Which of 15 crystals of space group R3 that contain oxygen has an elastic constant C13 of 112.6 GPa, within 3.0 GPa? To find out, we calculate the elastic constant C13 with MACE-MPA-0 in MACE 0.3.16, one candidate at a time. The volume per atom of every candidate is known from previous calculations. Here they are:

| candidate | volume per atom (Å³) |
|---|---|
| Lu4ScAl2GaO12 | 11.67 |
| TiCd2GeO6 | 12.06 |
| Zn2Cd2GeSn3O12 | 12.29 |
| LaRu2SbO6 | 12.62 |
| LaSc2AlO6 | 12.24 |
| InFeBi2O6 | 14.05 |
| LaSc2GaO6 | 12.33 |
| ScAl2Ga5O12 | 9.89 |
| TiFe2BiO6 | 12.20 |
| Ti2MnCdO6 | 11.76 |
| ScInO3 | 13.35 |
| LaYAl2O6 | 12.04 |
| YScIn2O6 | 13.36 |
| LiPb2BiO6 | 14.44 |
| La4Y2O9 | 15.70 |

Earlier results for crystals of space group R3 that contain oxygen offer a useful guide: those with a larger volume per atom mostly have a lower elastic constant C13.

Our first calculation, for Zn2Cd2GeSn3O12, gives 56.6 GPa. The result is below the target, so we turn to a crystal with a smaller volume per atom, namely ScAl2Ga5O12 (9.89 Å³), which gives 117.1 GPa. That is too high, so the next pick has a larger volume per atom: Lu4ScAl2GaO12, at 11.67 Å³. It gives 113.5 GPa. With this result, the search is over: this is the crystal we wanted, found after three runs.